# Selection among crystals that contain zirconium by Young's modulus

Among 8 crystals that contain zirconium, one with a Young's modulus of 187 GPa to within 2 GPa is sought. Candidates are calculated one after another, using SevenNet-l3i5 in SevenNet 0.13.0. The table below lists the volume per atom of each candidate, taken from earlier calculations.

| candidate | structure | volume per atom (Å³) |
|---|---|---|
| ZrTi2NbSi8 | Cm | 15.131 |
| Zr2TiWSi4 | Pm | 16.072 |
| ZrCrN2 | P-3m1 | 10.690 |
| ZrMoCN | P3m1 | 11.861 |
| SrCaZr2O6 | Imm2 | 13.962 |
| Zr3GeO8 | Immm | 12.395 |
| Ba2ZrHfO6 | P4/mmm | 15.131 |
| LuZrAu3Pt | Cm | 19.474 |

Earlier results show that for crystals that contain zirconium the Young's modulus is mostly lower when the volume per atom is larger. The choice of candidates follows this trend.

Starting with Zr2TiWSi4, the calculated Young's modulus is 177 GPa.

This is below the target, so a crystal with a smaller volume per atom is taken next: ZrTi2NbSi8, with a volume per atom of 15.131 Å³. It gives 186 GPa.

With this result the target of 187 GPa is met within the tolerance, and the search among the crystals ends here.